I went looking among 12 crystals that contain magnesium for one with a shear modulus of 8 GPa (tolerance 2 GPa), running SevenNet with SevenNet-l3i5 on one candidate after another. From earlier calculations, the formation energy of each candidate is already known:

```
candidate	formation energy (eV/atom)
MgCuO2 (P-6m2)	-1.5576
MgTiO3 (cubic perovskite)	-2.5088
MgZnCdO3 (P3m1)	-1.6402
Mg5ZnAl2 (Amm2)	-0.0043
Mg3Cd2Te3Se2 (Cm)	-0.8097
CaMg4PbS6O24 (P-3)	-1.9140
Lu4MgHgS8 (F-43m)	-1.7102
Mg2ZrTiO6 (P4/mmm)	-2.4343
MgZrAlRu (F-43m)	-0.2807
Mg2ZnCdSe4 (P4/mmm)	-0.8087
MgPbSeS (R3m)	-0.8916
Mg2ZrSnO6 (P4/mmm)	-1.9532
```

Earlier results for crystals that contain magnesium show that those with a higher formation energy mostly have a lower shear modulus, so I used that to guide my choice.

For CaMg4PbS6O24, my first calculation, I got 32 GPa. Too high. Next I took MgPbSeS, whose formation energy is higher (-0.8916 eV/atom), and got 26 GPa. The result exceeded the target, and a candidate with a higher formation energy was chosen, MgZrAlRu at -0.2807 eV/atom. This gave 13 GPa. From a linear estimate based on the last two results, the target should be near a formation energy of -0.0457 eV/atom. The closest remaining candidate is Mg5ZnAl2, at -0.0043 eV/atom, which gave 9 GPa. So this one fits, and I did not need to look further.